Finding the pressure at which Cd2Sn2SeS3 (Cm) reaches a target lattice parameter b

We now ask at which pressure the lattice parameter b of Cd2Sn2SeS3 (Cm) reaches 3.9573 Å, to within 0.0040 Å, and we answer this with calculations using PBEsol in GPAW. Here the choice is limited: a run can be performed at 0, 2, 4 and 6 GPa, and at no other setting.

The search opens with a run at 0 GPa, which gives 4.0111 Å. So far the result is too high. Physics tells us that pressure usually shortens the lattice parameters, and following that hint we move to 4 GPa, where the value comes out at 3.9552 Å. This meets the target of 3.9573 Å within the tolerance, which brings the search to an end. By interpolation between the runs, we can place the exact value of 3.9573 Å at roughly 3.85 GPa.